## Which of the crystals that contain antimony reaches a chosen Young's modulus

Among 12 crystals that contain antimony, we seek a Young's modulus of 240.0 GPa, allowing a deviation of 8.0 GPa. Calculations with PBEsol in the unnamed code proceed one candidate at a time.

The starting point is the formation energy of each candidate, which earlier calculations supply as follows.

| candidate | formation energy (eV/atom) |
|---|---|
| Sc4PdPt3Sb4 (P-43m) | -1.16 |
| In2BSb3 (Imm2) | 0.21 |
| Li2NbSbO6 (P4/m) | -2.05 |
| Sn2Sb2O7 (Fd-3m) | -1.43 |
| K2ZrSb2S6 (P-3) | -1.00 |
| Al2Ga4SbP5 (Pm) | -0.35 |
| Ta2AgSb3 (P-4m2) | 0.00 |
| Al4GeSb2Te (I-42m) | -0.13 |
| LaAl2SbO6 (P4/mmm) | -2.67 |
| In7Sb6As (R3m) | -0.08 |
| Al2GaSb2As (Cm) | -0.20 |
| GaInSb2 (C222) | 0.00 |

The choice of the next candidate follows a trend seen in earlier results for crystals that contain antimony: a higher formation energy mostly comes with a lower Young's modulus.

We begin with GaInSb2, which gives 45.3 GPa.

The value lies below the target. We therefore choose Li2NbSbO6, with a lower formation energy of -2.05 eV/atom, and obtain 244.2 GPa.

With this crystal the search reaches its goal. It takes two runs in all.